Finding the strain along [0001] under uniaxial stress at which BaMg2Bi2 (P-3m1) reaches a target minimum direct gap

This section seeks the strain along [0001] under uniaxial stress that brings the minimum direct gap of BaMg2Bi2 (P-3m1) to 0.61 eV, within 0.01 eV. The calculations are done with PBEsol in FLEUR MaX-R8.1. All calculations start from structures relaxed earlier with LDA. Only the settings -1.2, 0, +1.2 and +2.4 % were available for the runs.

Starting at 0 %, the calculation gives 0.67 eV.

Since the value is too high and one run alone cannot show the direction, a second run follows at -1.2 %, giving 0.68 eV.

With the last step in the wrong direction, +2.4 % on the other side comes next, giving 0.54 eV.

Between 0 % and +2.4 % the target must be reached, so a run is made at +1.2 %, giving 0.61 eV.

With this value inside the tolerance, the search is complete after four runs.